The task is to find, among 12 crystals that contain nitrogen, one whose Young's modulus is 254 GPa to within 10 GPa. Each candidate is calculated separately with MACE-MPA-0 in MACE 0.3.16.

Earlier calculations give the volume per atom of each candidate, as listed in the table below.

\begin{tabular}{lrr}
\hline
candidate & structure & volume per atom (Å³) \\
\hline
YSc4AlN6 & Cm & 11.671 \\
Al2PN & P3m1 & 15.199 \\
Al2In3As3N2 & Cm & 20.152 \\
ZrTaNbN3 & Cm & 11.235 \\
LiSnNO & Pca2\_1 & 13.499 \\
ScGa5N6 & Cm & 12.075 \\
Zn2SiGeN4 & Pc & 11.234 \\
Ta2VN3 & P3 & 10.728 \\
Al6AsP2N3 & P3m1 & 15.475 \\
Al8As4P3N & R3m & 20.334 \\
ZrHf5C3N3 & Cm & 12.203 \\
ScIn2N3 & Cc & 15.589 \\
\hline
\end{tabular}

The choice is guided by earlier results for crystals that contain nitrogen, in which a larger volume per atom mostly comes with a lower Young's modulus.

1. The first candidate is LiSnNO, with a Young's modulus of 92 GPa.
2. Too low. A smaller volume per atom should help, so the next candidate is Ta2VN3, with a volume per atom of 10.728 Å³. It gives 254 GPa.

Since this result lies within the tolerance, this crystal is the one sought.